**The minimum direct gap across crystals that contain magnesium and how to locate a target value**

Among 11 crystals that contain magnesium, we look for a minimum direct gap of 1.397 eV, within 0.090 eV. The minimum direct gap of each candidate is calculated in turn, with PBEsol in GPAW. The crystal structures were relaxed beforehand with a different method, r2SCAN.

The mean atomic mass of all candidates is known beforehand and is given in the table.

| candidate | structure | mean atomic mass (u) |
|---|---|---|
| Mg2TiSiO6 | R3 | 22.1 |
| CaMg2CdS4 | Cm | 41.2 |
| MgAg2HgAs2S6 | P1 | 65.2 |
| MgSn2O3 | P3m1 | 51.6 |
| CaMg2CdO4 | Cm | 33.1 |
| Mg3Zn2CdTe6 | Pm | 90.1 |
| MgZnO2 | Cm | 30.4 |
| MgScS2I | I-4m2 | 52.1 |
| SrMgSe2 | P4/mmm | 67.5 |
| MgSiO3 | R3c | 20.1 |
| Mg4Se3S | P-6m2 | 45.8 |

For crystals that contain magnesium, earlier results give a useful rule: the mean atomic mass and the minimum direct gap mostly move in opposite directions, so a higher mean atomic mass points to a smaller minimum direct gap. We let this guide the search.

We begin with SrMgSe2, which gives 0.798 eV.

We fell short, so next comes MgScS2I, whose mean atomic mass of 52.1 u is lower. Its result is 1.999 eV.

The linear estimate gives a mean atomic mass of about 59.8 u. The nearest candidate left is MgAg2HgAs2S6, whose mean atomic mass is 65.2 u, and its result is 1.456 eV.

This crystal meets the target of 1.397 eV within the tolerance, so it is the one we were looking for. The search took three runs.